### A crystal with the wanted surface energy among films with (11-20) faces

Using Stillinger-Weber in LAMMPS 22 Jul 2025, we calculate the surface energy of 8 films with (11-20) faces one by one until one reaches 0.87 J/m² within 0.02 J/m². The mean nearest-neighbour distance of each candidate is known from earlier calculations:

```
candidate           crystal structure    film  mean nearest-neighbour distance (Å)
HgZnTe2(11-20)                    R3m  11.1 Å                                2.680
Zn3Cd2S5(11-20)                   R3m   7.8 Å                                2.373
Zn3TeSeS(11-20)                  P3m1   8.2 Å                                2.439
Zn2Cd2Te3Se(11-20)                R3m  11.1 Å                                2.636
Cd2Hg2Te3Se(11-20)                R3m  11.6 Å                                2.731
ZnHgSe2(11-20)                    R3m  10.4 Å                                2.499
Zn3CdS4(11-20)                   P3m1   9.8 Å                                2.357
ZnCdSe2(11-20)                    R3m   8.4 Å                                2.493
```

The choice is guided by earlier results for films with (11-20) faces: there, a larger mean nearest-neighbour distance mostly means a lower surface energy.

We start with Cd2Hg2Te3Se(11-20). Its surface energy comes out as 0.51 J/m².

Below target. The next candidate, ZnCdSe2(11-20), has a smaller mean nearest-neighbour distance of 2.493 Å and gives 0.83 J/m².

A straight line through the last two results puts the target at a mean nearest-neighbour distance of about 2.463 Å. Of the remaining candidates, Zn3TeSeS(11-20) comes nearest (2.439 Å) and gives 0.84 J/m².

Too low. We move to a smaller mean nearest-neighbour distance and take Zn3Cd2S5(11-20) (2.373 Å), which gives 1.04 J/m².

With all four runs done, the search has not reached its target of 0.87 J/m². The mean nearest-neighbour distance sought should fall between 2.373 Å and 2.439 Å, as the results and the search rule indicate, but the untried candidates all lie outside that range. The closest value, 0.84 J/m², belongs to Zn3TeSeS(11-20).